**Target band gap: a search among crystals of space group R3m**

The aim is to find, among 11 crystals of space group R3m, one with a band gap of 3.940 eV within 0.100 eV. Candidates are calculated one by one using B3LYP in VASP. The geometries used here were obtained from an earlier relaxation with PBEsol. The mean atomic mass of each candidate is already known and is listed below.

| candidate | mean atomic mass (u) |
|---|---|
| Cu2IBr | 83 |
| ZnAlInO4 | 39 |
| MgTiO3 | 24 |
| SiGe3 | 61 |
| Au2IBr | 150 |
| Mg2Zn3Se2S3 | 50 |
| GePbTeSe | 122 |
| Mg5Se2S3 | 38 |
| CsMnCl3 | 59 |
| Al3In2P5 | 47 |
| Ag2IBr | 106 |

For crystals of space group R3m, earlier calculations indicate that a smaller band gap mostly accompanies a higher mean atomic mass. The candidates are ranked accordingly. For the first candidate, MgTiO3, the result is 4.145 eV. The result lies above the target. We therefore move to a higher mean atomic mass and try ZnAlInO4 (39 u), which gives 3.957 eV. This is the crystal the search was looking for, so it ends here.